## Adjusting pressure to reach a target lattice parameter b for NiCu7 (Cmmm)

Search over pressure for NiCu7 (Cmmm): the lattice parameter b should come to 7.14 Å within 0.01 Å. Calculations: PBE, GPAW 26.7.0. Runs are limited to 0, 4, 8, 12 and 16 GPa.

Run 1 at 0 GPa yields 7.20 Å. The last result is too high, and pressure usually shortens the lattice parameters. The next run therefore uses 8 GPa and gives 7.08 Å.

The last two points put the target near 4.0 GPa on a straight line. Run at 4 GPa, the nearest available, gives 7.14 Å. This is within the tolerance, so the search ends.